The search covers 12 crystals of space group Imm2 that contain germanium and stops at one whose minimum direct gap is 0.9 eV, within 0.1 eV. Calculations use PBEsol in Quantum ESPRESSO, one candidate per run.

The following table lists the volume per atom for each candidate, taken from earlier calculations.

```
candidate	volume per atom (Å³)
Si2GeSnO8	9.309
Si2Ge3Sn	23.390
ZrSi2GeO8	9.471
Hf2SiGeO8	10.597
Ge2N2O	13.851
Si5Ge	20.419
TiGeO4	15.993
Sc2GeTe2Se2	25.359
SiGeSn2O8	10.420
TiSi2GeO8	8.839
Si3Ge3N8	9.110
Si9Ge	20.263
```

Earlier results for crystals of space group Imm2 that contain germanium show that those with a larger volume per atom mostly have a smaller minimum direct gap. The search uses this to choose the next candidate.

The first run, for ZrSi2GeO8, yields a minimum direct gap of 2.7 eV. With the value too high, Si5Ge follows, with a larger volume per atom of 20.419 Å³. It yields 0.9 eV. The value meets the target 0.9 eV within the tolerance, so this crystal is the result of the search.